### Reaching a chosen volume per atom in Hf3TeSe3S2 (P3m1) by adjusting biaxial strain in the (0001) plane

The question here concerns Hf3TeSe3S2 (P3m1): what biaxial strain in the (0001) plane brings its volume per atom to 24.369 Å³, give or take 0.070 Å³? Calculations with PBE+D3(BJ), carried out in VASP 6.6.1, provide the answer. The settings available for the runs are limited to -1.2, 0, +1.2 and +2.4 %.

At +2.4 %, the initial run gives a value of 24.802 Å³.

The result up to this point is too high. It is known that stretching a crystal usually gives it more volume, so the setting has to be shifted accordingly, and with +1.2 % the calculation gives 24.369 Å³. Since this is within the tolerance, no further runs are needed, and the search ends after two runs.